Here the goal is a volume per atom of 13.81 Å³ for KLaTiO4 (P4/nmm), within 0.02 Å³, and the setting to vary is biaxial strain in the (001) plane. All runs use PBEsol in VASP 6.6.1. Runs were only possible at -1.6, -0.8, 0, +0.8 and +1.6 %, so the answer is limited to those points.

Starting at 0 %, the result is 13.97 Å³. Given that stretching a crystal usually gives it more volume and that the result is too high, −0.8 % is next. That run returned 13.88 Å³. From a linear estimate through the last two runs, the target should be near −1.42 %. The closest available setting, −1.6 %, gives 13.80 Å³. Close enough: the result is within tolerance, and three runs were needed in total.